**Search over pressure for the lattice parameter c of AlB3As4 (Imm2)**

Task: find the pressure at which the lattice parameter c of AlB3As4 (Imm2) reaches 5.7138 Å, within 0.0030 Å. Calculations with LDA in CP2K 2026.2. Runs are available only at 0, 1.5, 3 and 4.5 GPa.

Initial setting 0 GPa, result 5.7682 Å. The result is too high, and pressure usually shortens the lattice parameters. That points to 1.5 GPa, which was run next and gives 5.7491 Å. From a linear fit to the last two runs, target near 4.3 GPa. Closest setting 4.5 GPa gives 5.7145 Å. This is within the tolerance around the target of 5.7138 Å, so the search ends here after three runs.